Finding the pressure that gives ZrTa6C7 (R-3m) a chosen density

The task is to find the pressure at which ZrTa6C7 (R-3m) has a density of 13.58 g/cm³, within 0.03 g/cm³, using PET-OMAD-S in UPET 0.3.1. The choice is limited to 0, 4, 8 and 16 GPa, since runs are possible only there.

The first run, at 0 GPa, gives 13.41 g/cm³. So far the result is too low, and pressure raises the density. The search therefore continues with 4 GPa, giving 13.59 g/cm³. The result is within the tolerance, and no further run is needed. Interpolating between the runs gives about 3.78 GPa for exactly 13.58 g/cm³.